### Finding the pressure at which LiInCuS3 (Imm2) reaches a target mean nearest-neighbour distance

We look for the pressure that brings the mean nearest-neighbour distance of LiInCuS3 (Imm2) to 2.380 Å (tolerance 0.002 Å), using PBE in GPAW 26.7.0. Runs are possible only at 0, 1.5, 3, 4.5 and 6 GPa.

The first try uses 0 GPa and yields 2.392 Å. The value so far is too high. Since pressure usually brings the atoms closer together, the next run uses 3 GPa. It gives 2.371 Å. The last two runs, joined by a straight line, point to about 1.7 GPa. The next run, at 1.5 GPa, the nearest available setting, gives 2.381 Å. The value falls within the tolerance. No further run is needed.

In order of execution, the runs are as follows.

```
pressure (GPa),mean nearest-neighbour distance (Å)
0,2.392
3,2.371
1.5,2.381
```